**Crystals that contain phosphorus screened for a given effective electron mass**

This page records a search among 12 crystals that contain phosphorus for an effective electron mass of 0.34 mₑ, within 0.02 mₑ. Each candidate is calculated in turn with PBE in Quantum ESPRESSO 7.5. For reference, minimum direct gap is listed below for all candidates, taken from calculations made earlier.

| candidate | structure | minimum direct gap (eV) |
|---|---|---|
| GaB2PN2 | P3m1 | 1.1 |
| InBSbP | R3m | 0.5 |
| Al5Ga2As5P2 | R3m | 1.1 |
| Al2AsP | R3m | 2.1 |
| Sr4P2O | I4/mmm | 1.3 |
| Ga7AsP6 | Imm2 | 1.3 |
| Li3PO4 | Pnma | 5.9 |
| InP3O9 | Cc | 4.4 |
| Ga5As4P | I-4m2 | 0.4 |
| Ag3PO4 | C2/c | 0.9 |
| GaPb3PO7 | P6_3mc | 2.6 |
| Al3AsP2 | P3m1 | 2.3 |

The candidates were chosen with the help of a trend seen in earlier results for crystals that contain phosphorus: where the minimum direct gap is larger, the effective electron mass is mostly larger as well. The first candidate is InP3O9, for which 0.63 mₑ is obtained. Too high a value is found, so the search moves to a smaller minimum direct gap. For Al3AsP2, with 2.3 eV, 0.33 mₑ is obtained. This crystal is therefore the one that was sought, and the search ends after two runs.